Finding the pressure at which Ba2ZrTiO6 (Fm-3m) reaches a target volume per atom

At which pressure does the volume per atom of Ba2ZrTiO6 (Fm-3m) reach 13.17 Å³, within 0.06 Å³? This question is answered by calculations with PET-OMAD-S in UPET 0.3.1. The setup permits calculations at 0, 5, 10 and 20 GPa, and no other values can be chosen.

A first calculation is made at 20 GPa. The result is 12.25 Å³. Because the current value is too low and pressure lowers the volume per atom, the setting is moved accordingly. The run at 5 GPa gives 13.14 Å³. The result falls within the tolerance, and the search stops after two runs.